Goal: a band gap of 1.14 eV ± 0.07 eV for SiSn (Pmma), by varying the thickness of a hydrogen-capped film with (100) faces. Calculations: HSE06, VASP 6.6.1. The crystal structures were relaxed beforehand with LDA. The available settings are 4.1, 8.3, 12.4 and 16.6 Å, and no others.

The first run, at 8.3 Å, gives 1.72 eV. Too high, so a probe at 16.6 Å follows and gives 1.18 eV. This lies within the tolerance. Done after two runs.